Setting the maximum zone-centre phonon frequency without LO shift of NaS (P6_3/mmc) by pressure

For NaS (P6_3/mmc), we look for the pressure that brings the maximum zone-centre phonon frequency without LO shift to 440.2 cm⁻¹, to within 1.0 cm⁻¹, using PBE calculations in Quantum ESPRESSO. For this, the options are 0, 2, 4 and 6 GPa, with nothing outside that list.

Run one is at 0 GPa and comes out at 432.5 cm⁻¹.

Run one used an extreme setting, and its value was too low. That leaves settings on one side only, and 4 GPa comes next, giving 447.0 cm⁻¹.

A straight line through the last two runs reaches the target at about 2.1 GPa. The nearest available setting is 2 GPa, which gives 439.6 cm⁻¹.

This result is within tolerance, and the search is done.